For Ca4Sb2O (I4/mmm), the density is to reach 4.07 g/cm³, within 0.01 g/cm³. The biaxial strain in the (001) plane needed for this is found with PBE+D4 calculations in CP2K. Values can be obtained at -3, -2, -1 and 0 %, but not in between.

A first run is made at 0 %. The result is 3.91 g/cm³. So far the value is too low. It is known that stretching a crystal usually lowers its density. The search therefore moves to -1 %, which gives 3.97 g/cm³. A straight line through the last two points crosses the target at about -2.7 %. The run at -3 %, the nearest setting, gives 4.09 g/cm³. The target lies between the results at -3 % and -1 %. So the next run is at -2 %, between the two. It gives 4.03 g/cm³. No setting meets the target of 4.07 g/cm³. It lies between the results for -3 % and -2 %, which are neighbours. Both miss the tolerance. The nearest result is 4.09 g/cm³, from -3 %. Linear interpolation puts the target at about -2.7 %.